# Worked solution: a target net spin moment per atom among crystals that contain titanium

The task is to pick from 12 crystals that contain titanium one whose net spin moment per atom is 0.578 μB, to within 0.020 μB. I run LAK calculations in VASP for one candidate after another. The geometries come from a prior relaxation with PBE. Earlier calculations give the density of states near the Fermi level of each candidate, as listed below.

```
candidate  structure  DOS within 0.2 eV of the Fermi level (states/eV per atom)
TiNbO4         I-4m2                                                       0.39
Sr2TiRuO6       I4/m                                                       0.23
TiNbO4          Imm2                                                       0.49
TiW3CN3         P3m1                                                       0.34
LaTiTeO2      P4/mmm                                                       0.35
TiAl2Co2      I4/mmm                                                       0.74
Ba2TiTaO6     P4/mmm                                                       0.22
TiAlCoPt        Pmmm                                                       0.41
YTiO3           P3m1                                                       0.32
TiAu            Pmma                                                       0.71
TiCu            Pmma                                                       0.61
Sr2TiMoS6       I4/m                                                       0.26
```

In earlier results for crystals that contain titanium, the net spin moment per atom is mostly larger when the density of states near the Fermi level is higher. This tells me which candidate to try. For Sr2TiRuO6, my first candidate, I obtain 0.200 μB. The result is below the target. Next I try TiCu, whose density of states near the Fermi level is higher (0.61 states/eV per atom), and obtain 0.447 μB. The value is too low, so the next candidate is TiAl2Co2, with a higher density of states near the Fermi level of 0.74 states/eV per atom. It yields 0.695 μB. Linear estimate: a density of states near the Fermi level of about 0.68 states/eV per atom. Among the remaining crystals TiAu is closest, with 0.71 states/eV per atom, and I find 0.575 μB. This crystal meets the requirement, and the search ends.